**Selecting from crystals of space group Imm2 by their shear moduli**

Among 11 crystals of space group Imm2, we look for one whose shear modulus comes to 18.6 GPa, allowing 3.0 GPa. The shear modulus is obtained with SevenNet-0+D3(BJ) in SevenNet 0.13.0, candidate by candidate.

As a starting point, the volume per atom of each candidate is taken from earlier calculations and shown in the table.

| candidate | volume per atom (Å³) |
|---|---|
| TaNbP2 | 15.6 |
| Mo2TeS3 | 19.5 |
| GaIn6As6P | 27.1 |
| Ti2SiGeO8 | 9.6 |
| Hf2SiGeO8 | 10.6 |
| Al2InSb3 | 31.0 |
| BaSrCuO3 | 15.9 |
| Al2InP3 | 21.8 |
| Al2InAs3 | 24.5 |
| WMo3Se2S6 | 17.9 |
| AlGa2As3 | 22.9 |

Earlier results for crystals of space group Imm2 show that those with a larger volume per atom mostly have a lower shear modulus. This trend guides the choice of candidates.

For WMo3Se2S6, the first candidate, the calculation gives 26.7 GPa. Being too high, the value points to a larger volume per atom. Accordingly, Mo2TeS3 (19.5 Å³) is calculated next, giving 16.7 GPa. Here the target of 18.6 GPa is met, and the crystal in question has been found after two runs.